We look for the biaxial strain in the (11-20) plane at which B2PN (R3m) has a density of 3.203 g/cm³, within 0.006 g/cm³. All runs use LDA in CP2K. The available settings are limited to -0.8, 0, +0.8 and +1.6 %.

Run 1 at 0 % gives 3.243 g/cm³.

The value so far is too high. Since stretching a crystal usually lowers its density, the next run used +1.6 %, which gave 3.160 g/cm³.

The last two runs, joined by a straight line, point to about +0.77 %. The nearest setting available is +0.8 %, which gives 3.201 g/cm³.

This is close enough to the target, and the search ends after three runs.